The question is which of 12 crystals that contain platinum has a net spin moment per atom of 1.567 μB, within 0.050 μB. It is answered by calculating the net spin moment per atom of the candidates one by one, with revPBE in FLEUR MaX-R8.1. A different method, PBEsol, had been used to relax the crystal structures before these calculations were made. The density of states near the Fermi level of each candidate is known from earlier calculations and is listed in the following table.

```
candidate          DOS within 0.2 eV of the Fermi level (states/eV per atom)
FeNiPt2 (P4/mmm)                                                        0.79
NiPt (WC type)                                                          1.64
FePt (R-3m)                                                             0.74
CoCuPt (P3m1)                                                           0.91
NiPtRhRu (Pmmm)                                                         1.73
Ni6PdPt (Pmm2)                                                          1.80
NiCuPt (P3m1)                                                           1.16
MnFeNi3Pt3 (Pmm2)                                                       0.66
MnCoCuPt (Pmmm)                                                         0.97
Fe2Ni5Pt (P4/mmm)                                                       0.76
CoNiPtRu (Pmmm)                                                         1.53
FeCoNiPt (Pmmm)                                                         0.66
```

Among crystals that contain platinum, a higher density of states near the Fermi level has mostly been found together with a smaller net spin moment per atom in earlier results. The search is guided by this rule. To begin with, the net spin moment per atom of Ni6PdPt is calculated. It is 0.592 μB. The value is too low. The next candidate is therefore MnCoCuPt, whose density of states near the Fermi level of 0.97 states/eV per atom is lower, and 1.316 μB is found for it. A lower density of states near the Fermi level should bring the value up, so FePt is chosen, with 0.74 states/eV per atom. Its result is 1.571 μB. The target, 1.567 μB, is met within the tolerance, so the search ends with this crystal after three runs.